How the biaxial strain in the (001) plane must be set to reach the wanted mean nearest-neighbour distance in MnFe2Co2Ni7 (Pmmm)

Which biaxial strain in the (001) plane gives MnFe2Co2Ni7 (Pmmm) a mean nearest-neighbour distance of 2.466 Å, within 0.001 Å? Runs with PET-OMat-S in UPET settle this. Calculations can only be run at the following settings: -3, -2, -1 and 0 %.

The first run, at 0 %, gives 2.469 Å. The current result is too high. Given that stretching a crystal usually moves its atoms apart, −2 % is the sensible next choice, and it yields 2.454 Å. The results at −2 % and 0 % bracket the target. At −1 %, between them, we obtain 2.466 Å. That lies within the tolerance, and the search is complete after three runs.